# Crystals of space group P6_3/mmc that contain tellurium screened for a given formation energy

Calculations with MACE-MPA-0 in MACE were made, one candidate at a time, to find which of 9 crystals of space group P6_3/mmc that contain tellurium had a formation energy of -0.1576 eV/atom within 0.0300 eV/atom. For each candidate the mean nearest-neighbour distance was known from earlier calculations, as listed in the following table.

```
candidate  mean nearest-neighbour distance (Å)
GaInTe3                                   2.85
KLiTe2                                    3.07
Na2Te                                     3.17
SrTiTe3                                   2.96
RbLiTe2                                   3.11
NaLiTe2                                   2.99
BaZrTe3                                   3.11
CuTe                                      2.56
CsLiTe2                                   3.16
```

The choice was guided by earlier results for crystals of space group P6_3/mmc that contain tellurium, in which a larger mean nearest-neighbour distance mostly went with a lower formation energy. For KLiTe2, the first candidate, the formation energy came out as -0.7360 eV/atom. The value was below the target. A smaller mean nearest-neighbour distance was needed, and SrTiTe3, at 2.96 Å, gave -0.9740 eV/atom. Against the rule of thumb, SrTiTe3 took the result further from the target. The mean nearest-neighbour distance was clearly not the only factor, and the search continued. Since the value fell short of the target, CuTe, with its smaller mean nearest-neighbour distance of 2.56 Å, was taken next, giving -0.0420 eV/atom. This was too high, so a crystal with a larger mean nearest-neighbour distance came next: GaInTe3, whose mean nearest-neighbour distance was 2.85 Å. It gave -0.1434 eV/atom. Its result matched -0.1576 eV/atom within the tolerance, which made it the crystal looked for.